We searched 8 crystals that contain gallium for one with a formation energy of -0.20 eV/atom, within 0.04 eV/atom. Each candidate was calculated in turn with PBEsol in VASP. The candidates and their volume per atom, taken from earlier calculations, are given below.

```
candidate          volume per atom (Å³)
AlGaNiPd (P4mm)                   12.98
Y2GaN3 (I4/mmm)                   13.07
Ga4SbAsP2 (R3m)                   22.75
Ga3InP4 (Amm2)                    21.38
GaInCdSiAs4 (I-4)                 24.52
MgGa3Pt (I4mm)                    17.53
TaGaO4 (P2/c)                     10.64
Mg14AlGa (Amm2)                   21.50
```

Among crystals that contain gallium, a larger volume per atom mostly goes with a higher formation energy, according to earlier results. This trend guided the search.

The first candidate is TaGaO4. Its formation energy is -2.53 eV/atom. The result falls short of the target. GaInCdSiAs4, with its larger volume per atom of 24.52 Å³, gives -0.17 eV/atom. The result is within the tolerance, so the search ends with this crystal after two runs.